### A search among films that contain fluorine for a given electron affinity

Which of 10 films that contain fluorine has an electron affinity of 1.2 eV, within 0.1 eV? To find out, we calculate the electron affinity of one candidate after another with PBE in Quantum ESPRESSO. The table below gives the band gap of the candidates, as obtained in earlier calculations.

| candidate | crystal structure | film | band gap (eV) |
|---|---|---|---|
| BaF2(111) | fluorite | 7.2 Å | 6.007 |
| CsRbClF(110) | P4mm | 12.6 Å | 4.623 |
| La2Cl3F3(0001) | – | 9 Å, F at the surface | 4.356 |
| Al4N3F3(100) | C2 | 8.2 Å | 2.376 |
| SrAgSeF(100) | P4/nmm | 6.3 Å | 0.565 |
| BaCdSbF(100) | P4/nmm | 9.3 Å | 0.791 |
| Cs4RbF5(010) | C2/m | 8.5 Å | 4.295 |
| KNaGeF6(110) | F-43m | 11.7 Å | 5.260 |
| BePdF6(11-20) | R-3 | 12.0 Å | 0.224 |
| YAgF4(11-20) | R-3m | 4.0 Å | 2.875 |

The choice of candidates is guided by earlier results for films that contain fluorine, in which a larger band gap mostly came with a smaller electron affinity.

A first calculation, for YAgF4(11-20), yields 3.8 eV. That is above the target, so we choose KNaGeF6(110), whose band gap of 5.260 eV is larger. It gives 3.1 eV. This is too high, so a crystal with a larger band gap is next: BaF2(111), whose band gap is 6.007 eV. It gives 1.2 eV. This crystal therefore meets the requirement, which completes the search.